The aim is to find the biaxial strain in the (001) plane at which the mean nearest-neighbour distance of Ti5NiSi2B (Amm2) reaches 2.404 Å, within 0.002 Å. Calculations with WC in SIESTA 5.4.2 answer this. Calculations could be carried out at -1, 0, +1 and +2 % and at no other settings.

Run one is at 0 %, with a result of 2.380 Å. The value obtained so far is too low. Since stretching a crystal usually moves its atoms apart, the search moves to +2 %. This run gives 2.404 Å. This value meets the target of 2.404 Å within the tolerance. The search is complete.